I want to know at which biaxial strain in the (0001) plane the minimum direct gap of HfSiC2 (P6_3mc) reaches 0.831 eV, within 0.020 eV. I answer this with PBE calculations in CP2K. The geometries come from an earlier relaxation with PBEsol. The available runs cover -2.25, -1.5, -0.75 and 0 % and nothing in between.

I start at 0 % and get 1.113 eV. My first run used a setting at one end of the available range, and the value came out too high. That left only the settings on one side. I ran -0.75 % next, and it gave 0.976 eV. By a linear estimate from the last two runs, the target lies near -1.54 %. I run the closest available setting, -1.5 %, and get 0.843 eV. That is within the tolerance, so I ended the search here after three runs.